Target: a density of 5.75 g/cm³ for LiNbO2 (P6_3/mmc), within 0.01 g/cm³. Parameter: strain along [11-20] under uniaxial stress. Method: r2SCAN in the unnamed plane-wave code. Only the settings -3, -2, -1 and 0 % can be run.

The first run, at -3 %, gives 5.85 g/cm³. So far the value is too high. It is known that stretching a crystal usually lowers its density. The next setting is therefore -2 %, which gives 5.82 g/cm³. The linear estimate is +0.3 %. The next run is therefore at 0 %, and it gives 5.75 g/cm³. The result is within the tolerance, so no further runs are needed. Total: three runs.

All runs are summarised below in the order of execution.

```
strain (%)  density (g/cm³)
-3                     5.85
-2                     5.82
0                      5.75
```